## Adjusting biaxial strain in its plane to reach a given film height in Sn2CO2 (single layer)

Task: find the biaxial strain in its plane at which the film height of Sn2CO2 (single layer) reaches 4.605 Å, within 0.030 Å. Calculations with MACE-MPA-0+D3(BJ) in MACE answer this. Permitted settings for the runs are 0, +1.5, +3 and +6 %. Intermediate values are not available.

The search begins at 0 %, with a result of 4.737 Å.

The first run already used a setting at the end of the range, and its value came out too high. That leaves only the settings on one side of it, so the next run uses +1.5 %. It gives 4.612 Å. The target is met within the tolerance, which ends the search.